Finding the pressure at which FeCu3Si4 (R3) reaches a target lattice parameter c

The task is to bring the lattice parameter c of FeCu3Si4 (R3) to 7.547 Å, within 0.005 Å, by changing the pressure. Each run is a PBE calculation in VASP 6.6.1. The choice is limited to 0, 2.5, 5 and 7.5 GPa. A run at a setting in between is not possible.

Our first calculation is at 0 GPa. It yields 7.579 Å. The last run gives a value that is too high. The next setting follows from the fact that pressure usually shortens the lattice parameters. It is 2.5 GPa, and it gives 7.546 Å. It is within the tolerance. So two runs were enough to reach the target. If we interpolate between the runs, we get 7.547 Å exactly at about 2.42 GPa.